In this section, the share of S replaced by Se was sought at which the mean nearest-neighbour distance of NbSnS4 (P2/m) reached 2.568 Å to within 0.005 Å. The runs were made with PBE+D3(BJ) in VASP. Only the settings 0, 25, 50, 75 and 100 % were open to calculation.

Starting at 25 %, the calculation gave 2.505 Å.
As the result lay below the target and the direction was not yet known, a second run was made at 50 %. This gave 2.556 Å.
The value had moved the right way but not far enough. The next run was made further along, at 75 %, and gave 2.569 Å.
It fell within the tolerance, so the search stopped at this point.
Interpolating between the runs, exactly 2.568 Å would have been reached at about 73.1 %.

The complete record of runs, in the order in which they were made, is given in the following table.

| share replaced (%) | mean nearest-neighbour distance (Å) |
|---|---|
| 25 | 2.505 |
| 50 | 2.556 |
| 75 | 2.569 |